One candidate at a time, MACE-MPA-0 calculations in MACE 0.3.16 give the formation energy of 11 crystals that contain indium, with the aim of reaching -0.41 eV/atom within 0.05 eV/atom. Earlier calculations give the following mean nearest-neighbour distance for each of the candidates.

```
candidate              structure  mean nearest-neighbour distance (Å)
AlGa2In3Cu6O12             P-31m                                 1.92
AlGa2InP4                     Pm                                 2.41
InMo4S8                    F-43m                                 2.39
GaInAsP                     Ima2                                 2.48
Al2In3As2P3                  R3m                                 2.50
Sc2In3B3N8                    Pm                                 1.79
ScInO3          cubic perovskite                                 2.22
Al2In3Sb4P                   R3m                                 2.66
Al3Ga4InSb8                 P3m1                                 2.69
YGaIn2P4                    Pmm2                                 2.69
In2Pt               antifluorite                                 2.81
```

Among crystals that contain indium, a larger mean nearest-neighbour distance has mostly gone with a higher formation energy in earlier results, and the search uses this as a guide.

For the first candidate, AlGa2In3Cu6O12, the calculated formation energy is -1.43 eV/atom.

The result lies below the target. The next candidate therefore has a larger mean nearest-neighbour distance: Al2In3As2P3, at 2.50 Å, which gives -0.33 eV/atom.

The last two results, joined by a straight line, point to a mean nearest-neighbour distance of about 2.46 Å. Running GaInAsP (2.48 Å), the nearest remaining, gives -0.29 eV/atom.

The result for GaInAsP moved away from the target, against the rule of thumb, so the mean nearest-neighbour distance is not all that counts. The search continues. With the value too high, a candidate with a smaller mean nearest-neighbour distance follows. AlGa2InP4, whose mean nearest-neighbour distance is 2.41 Å, gives -0.40 eV/atom.

This crystal is the one that was looked for, and the search ends after four runs.